Which of 11 crystals that contain selenium has a band gap of 0.927 eV, within 0.080 eV? The band gap is calculated for one candidate at a time with LAK in VASP. The crystal structures had been relaxed beforehand with LDA. The mean atomic mass of each candidate is already known and is listed below.

<table>
<tr><th>candidate</th><th>mean atomic mass (u)</th></tr>
<tr><td>Ag2Bi2Se3S (Imm2)</td><td>113</td></tr>
<tr><td>NiSe (NiAs type)</td><td>69</td></tr>
<tr><td>In2Pd8Se (P4/mmm)</td><td>105</td></tr>
<tr><td>Zn5HgSe6 (P3m1)</td><td>83</td></tr>
<tr><td>SrAu2Se4 (I4_1/a)</td><td>114</td></tr>
<tr><td>Cs2Hg2Sb2Se3S3 (Cm)</td><td>104</td></tr>
<tr><td>Zn3Cd2Se2S3 (R3m)</td><td>68</td></tr>
<tr><td>Sn4SeS7 (R3m)</td><td>65</td></tr>
<tr><td>GaInSe3 (Cm)</td><td>84</td></tr>
<tr><td>GeSe2 (Fdd2)</td><td>77</td></tr>
<tr><td>Ag2Se (Cmcm)</td><td>98</td></tr>
</table>

In earlier results for crystals that contain selenium, the band gap is mostly smaller when the mean atomic mass is higher. This is used to choose the next candidate.

The search starts with In2Pd8Se, which gives 0.000 eV. To bring the value up, Zn5HgSe6 is taken next, with a lower mean atomic mass of 83 u. It gives 1.322 eV. Since the value is above the target, a candidate with a higher mean atomic mass follows: Ag2Se, at 98 u. Result: 0.968 eV. It matches the target of 0.927 eV. Search complete after three runs.